**Which of the crystals that contain nitrogen comes closest to the wanted mean nearest-neighbour distance**

The goal is a mean nearest-neighbour distance of 1.917 Å, within 0.020 Å, among 13 crystals that contain nitrogen. The candidates are calculated one by one with MACE-MPA-0+D3(BJ) in MACE.

For guidance, the table below gives the known mean atomic mass of each candidate.

```
candidate           mean atomic mass (u)
ZrHfN2O (Cm)                       62.75
Li9P2N (R-3m)                      11.53
Sc4AlGaIn2N8 (Cm)                  38.64
Al2GaBN4 (Pm)                      23.82
Y2ScInN4 (P2/m)                    49.20
AlGa2BN4 (Pmm2)                    29.16
Sc2GaN3 (P-3m1)                    33.61
AlGa5N6 (R3)                       38.30
SrLi4N2 (I4_1/amd)                 20.48
LaSc4InN6 (C2/m)                   43.13
Al2Ga6P7N (Pm)                     43.95
Al4GaInN6 (P3m1)                   31.38
Y2Sc3AlN6 (Cm)                     35.31
```

Since earlier results for crystals that contain nitrogen show that those with a higher mean atomic mass mostly have a larger mean nearest-neighbour distance, we let the mean atomic mass guide which candidate comes next.

For Al2GaBN4, the first candidate, the calculation yields 1.735 Å. Below target. The next choice is Y2Sc3AlN6, with a higher mean atomic mass of 35.31 u. Its result is 2.191 Å. A straight line through the last two results puts the target at a mean atomic mass of about 28.41 u. Of the remaining candidates, AlGa2BN4 comes nearest with 29.16 u, and it gives 1.685 Å. Drawing a straight line through the two latest results suggests a mean atomic mass of roughly 31.98 u. The closest remaining crystal is Al4GaInN6, at 31.38 u, which yields 1.912 Å. Since the result agrees with the target value, 1.917 Å, within the tolerance, this is the crystal we wanted.